Finding the pressure that gives BaSn2PbO6 (Pmm2) the wanted band gap

The target was a band gap of 1.8 eV for BaSn2PbO6 (Pmm2), with a tolerance of 0.1 eV, and the setting to find was the pressure. All runs used PBE in Quantum ESPRESSO 7.5. Only the settings 0, 4, 8 and 16 GPa were available for runs, so I could not check anything in between.

Starting at 0 GPa, I got 0.6 eV.
The result from the first run, made at an end setting, was too low. Because no setting existed past that end, the search could only continue in one direction, and 4 GPa gave 0.9 eV.
A linear estimate from the previous two points gave about 16.0 GPa. I ran the nearest available setting, 16 GPa, which gave 1.8 eV.
With that run inside the tolerance, the search was complete after three runs.